Calculations with MACE-MPA-0+D3(BJ), performed in MACE 0.3.16, are used to find the pressure at which PbF4 (I4/mmm) has a mean nearest-neighbour distance of 2.0624 Å, allowing a deviation of 0.0010 Å. Calculations are available only at the settings 0, 2, 4 and 8 GPa.

The first run, at 8 GPa, gives 2.0456 Å. At this stage the value was too low. It is known that pressure usually brings the atoms closer together. The search therefore turned to 4 GPa, and the result was 2.0563 Å.

From the last two runs, a linear estimate puts the target at roughly 1.7 GPa. At 2 GPa, the nearest setting available, the result is 2.0623 Å. The result falls within the tolerance, which ends the search after three runs.